For AlGa2InS6 (Cm), the strain along [010] under uniaxial stress that gives a band gap of 1.403 eV, within 0.006 eV, is sought here with PBEsol in VASP 6.6.1. Calculations can be carried out only at the following settings: -1.5, -0.75, 0, +0.75 and +1.5 %.

At 0 %, the first run gives 1.474 eV. To find the direction, a second run is made at +0.75 %, because the first value is too high. The result is 1.440 eV. Using a straight line through the last two runs, the estimate is about +1.57 %. The nearest setting, +1.5 %, yields 1.399 eV. That result lies within the tolerance, so the search stops here after three runs.

Listed in the following table are all runs, in the order they were made.

| strain (%) | band gap (eV) |
|---|---|
| 0 | 1.474 |
| 0.75 | 1.440 |
| 1.5 | 1.399 |